This search sought the strain along [100] under uniaxial stress giving Nb2Mo3 (C2/m) a density of 9.779 g/cm³, within 0.004 g/cm³. All runs used PBEsol with the unnamed code. Runs were possible only at -1, 0, +1 and +2 %.

The search started at +2 %, which gave 9.724 g/cm³. The last value came out too low. As stretching a crystal usually lowers its density, the appropriate side was clear, and 0 % produced 9.780 g/cm³. As this lay within the tolerance, the search stopped here, having used two runs.